**Determination of the biaxial strain in the (001) plane at which Cu (fcc) attains a specified strain normal to the plane**

For Cu (fcc), runs with PBE in VASP 6.6.1 were used to locate the biaxial strain in the (001) plane that gives a strain normal to the plane of 2.282 % ± 0.200 %. Results exist for the settings -1.6, -0.8, +0.8 and +1.6 % only. Intermediate settings were not computed.

A first calculation at +1.6 % gives -2.506 %. As a crystal that is stretched in a plane usually gets thinner across it, and the value obtained so far was too low, the search continued with -0.8 %. The result was 1.225 %. A straight line through the last two runs reaches the target at about -1.48 %. The nearest available setting is -1.6 %, which gives 2.261 %. This is within the tolerance, and the search ends here.